Among 9 crystals of space group Cm, we want one with a band gap of 3.7 eV, accepting a deviation of up to 0.1 eV. The candidates are run one by one with HSE06 in the unnamed code. We did not relax the structures with the same method. They had been relaxed with r2SCAN before these calculations.

Below is the mean atomic mass of each candidate, which is available before any of the new calculations.

```
candidate	mean atomic mass (u)
GeSnTe2	112
MgZnCdO3	42
Si9Ge2Sn	43
Ga2SiGeO7	32
Ga6As5P	69
GeSn2TeSe3	96
AlInBP3	41
WSnO5	55
Zn2AlAgSO3	43
```

Among crystals of space group Cm, a higher mean atomic mass has mostly gone together with a smaller band gap in earlier results. That trend helps decide which candidate to try next. The search begins with Ga2SiGeO7, with a band gap of 4.8 eV. The result is above the target, which points to a crystal with a higher mean atomic mass. Next is WSnO5 (55 u), giving 3.6 eV. The result lies close enough to 3.7 eV, which makes this crystal the one we wanted. The search ended after two runs.